**Finding the pressure at which SiCO4 (C222_1) reaches a set minimum direct gap**

The aim is the pressure at which the minimum direct gap of SiCO4 (C222_1) comes to 6.76 eV, within 0.03 eV. The runs use PBE in VASP 6.6.1. The accessible settings are limited to 0, 5, 10 and 15 GPa.

At 0 GPa, the first run yields 6.26 eV. Starting from an end of the range gave a value that was too low. All remaining settings lie on one side, and 5 GPa is next. The result is 6.54 eV. Drawing a straight line through the last two points puts the target near 8.9 GPa. At 10 GPa, the nearest available setting, the value is 6.74 eV. This is within the tolerance, so the search ends.